This section concerns the biaxial strain in the (001) plane needed for the band gap of YTaO4 (P2_1) to reach 3.02 eV, within a tolerance of 0.01 eV. I ran PBEsol calculations in VASP at successive settings. Calculations can be carried out only at the following settings: -2, -1, 0, +1 and +2 %.

The initial calculation at 0 % resulted in 3.06 eV.
With the result above the target and no direction yet known, I tried +2 % next, which gave 2.98 eV.
A linear estimate from the last two runs places the target near +1.0 %. I therefore ran at +1 %, the closest setting available, and obtained 3.02 eV.
This lies within the tolerance around the target of 3.02 eV, so I ended the search after three runs.

The runs discussed so far are summarised below, in the order in which I made them.

```
strain (%),band gap (eV)
0,3.06
2,2.98
1,3.02
```